**Volume per atom of Mg2ZnO3 (I4/mmm) as a function of biaxial strain in the (001) plane**

The aim here is to find the biaxial strain in the (001) plane at which Mg2ZnO3 (I4/mmm) has a volume per atom of 9.57 Å³, give or take 0.02 Å³. Each run uses PBEsol in VASP. Runs can be done only at -1.6, -0.8, 0, +0.8 and +1.6 %, and at no other settings.

Run one is at 0 % and comes out at 9.48 Å³. The current value is too low. It is known that stretching a crystal usually gives it more volume, so +0.8 % is the sensible next setting. It gives 9.58 Å³. That is within tolerance of the target, so the search stops here after two runs. An interpolation between the runs puts the exact value of 9.57 Å³ at about +0.720 %.